This section describes a search for the biaxial strain in the (0001) plane that brings the volume per atom of WS2 (P6_3/mmc) to 19.4 Å³, within a tolerance of 0.1 Å³. All runs used rVV10 in the unnamed plane-wave code. Runs could be performed only at -1.5, 0, +1.5 and +3 %.

We started at 0 %, which gives 18.6 Å³. Our value is too low. We know that stretching a crystal usually gives it more volume, so the next setting to try is +1.5 %, and it yields 19.0 Å³.

The linear estimate based on the last two runs is about +3.0 %. At +3 %, the nearest setting available, the result is 19.5 Å³. The result falls within the tolerance, which completes the search after three runs.

For reference, every run discussed so far is collected in the following table in the order it was made.

| strain (%) | volume per atom (Å³) |
|---|---|
| 0 | 18.6 |
| 1.5 | 19.0 |
| 3 | 19.5 |